We look for the biaxial strain in the (001) plane that gives Pd3Pt3Si2Ge (Amm2) a strain normal to the plane of -3.14 %, within 0.50 %, using rSCAN calculations in VASP. For this exercise, the available settings are limited to -2.4, -1.2, +1.2 and +2.4 %.

At -1.2 %, the first run gives 2.28 %.
So far the result is too high, and it is known that a crystal that is stretched in a plane usually gets thinner across it. The search therefore continues with +2.4 % and obtains -4.50 %.
Next, a linear estimate from the last two runs gives about +1.7 %, so the run is made at +1.2 %. It gives -1.96 %.
The search ends without a match. The settings +1.2 % and +2.4 % are next to each other among those available, and -3.14 % falls between their results, but neither result is within the tolerance. The nearest is +1.2 % at -1.96 %, and a linear interpolation puts the target at roughly +1.8 %.